**Finding the biaxial strain in the (0001) plane that gives PdTe2 (CdI2 type) a chosen density**

We seek the biaxial strain in the (0001) plane at which PdTe2 (CdI2 type) has a density of 8.327 g/cm³, within 0.020 g/cm³. The calculations use PBEsol in Quantum ESPRESSO 7.5. The available settings are -2.4, -1.2, 0, +1.2 and +2.4 %. No others can be used.

The search begins at −2.4 %. This gives 8.504 g/cm³.

The value so far is too high. We know that stretching a crystal usually lowers its density. The next setting is therefore 0 %. It gives 8.340 g/cm³.

That lies within the tolerance. The search took two runs.